Goal for HfNi4As2 (P4_2/mnm): find the share of As replaced by P that gives a volume per atom of 11.864 Å³, to within 0.060 Å³. Runs are done in VASP at the r2SCAN level. Runs can be done only at 0, 25, 50, 75 and 100 %.

Run 1, at 75 %, yields 12.175 Å³. Too high so far, and one run does not show which way to go. A second run at 25 % gives 12.739 Å³.

The last step went the wrong way. On the other side, at 100 %, the value is 11.883 Å³. Target reached, and the search ends after three runs.